We seek the pressure at which GaAlSb2 (P-4m2) has a maximum zone-centre phonon frequency without LO shift of 360 cm⁻¹, to within 2 cm⁻¹. The answer comes from PBEsol calculations run in VASP. No settings other than 0, 2, 4 and 6 GPa can be run.

The search begins at 0 GPa, which yields 325 cm⁻¹. The first run used an extreme setting, and its value was too low. Only settings on one side therefore remain. The next run uses 4 GPa. It gives 349 cm⁻¹. A linear estimate from the last two results points to about 5.8 GPa. The closest setting that can be used is 6 GPa. It yields 359 cm⁻¹. With 359 cm⁻¹ at 6 GPa, the target is met. The search ended after three runs.